Screening films with (110) faces that contain hydrogen by ionisation energy

Question: which of 12 films with (110) faces that contain hydrogen has an ionisation energy of 4.06 eV, within 0.07 eV? The ionisation energy is calculated with PBE in VASP 6.6.1, one candidate at a time. Table: band gap for each candidate, from earlier calculations.

| candidate | crystal structure | film | band gap (eV) |
|---|---|---|---|
| AlHO2(110) | Pnma | 6.9 Å | 3.12 |
| LiH(110) | rock salt | 4.2 Å | 2.67 |
| LaH3(110) | Fm-3m | 7.9 Å | 1.08 |
| CaHF(110) | half-Heusler | 5.8 Å | 3.70 |
| Na4H3F(110) | P4/mmm | 12.0 Å | 3.48 |
| NaH(110) | rock salt | 5.1 Å | 2.24 |
| Sn2H(110) | – | 9 Å, H-capped, H at the surface | 0.32 |
| LiCuH2(110) | I-42d | 7.5 Å | 1.62 |
| CsH(110) | CsCl type | 16.3 Å | 2.08 |
| KNa2TlH4(110) | – | 10 Å, Tl at the surface | 1.88 |
| SrH2(110) | fluorite | 10.4 Å | 1.45 |
| Rb2KScH6(110) | Fm-3m | 13.0 Å | 2.72 |

Guide: among films with (110) faces that contain hydrogen, earlier results link a larger band gap with a higher ionisation energy in most cases. The first candidate is LaH3(110). Its ionisation energy comes out as 2.96 eV. The value falls short of the target, so the choice moves to a larger band gap. NaH(110) (2.24 eV) gives 3.87 eV. Drawing a straight line through the last two results gives a band gap of about 2.48 eV. The closest remaining crystal is LiH(110), at 2.67 eV, with 4.02 eV. This matches the target of 4.06 eV, so this crystal is the one sought. The search ends after three runs.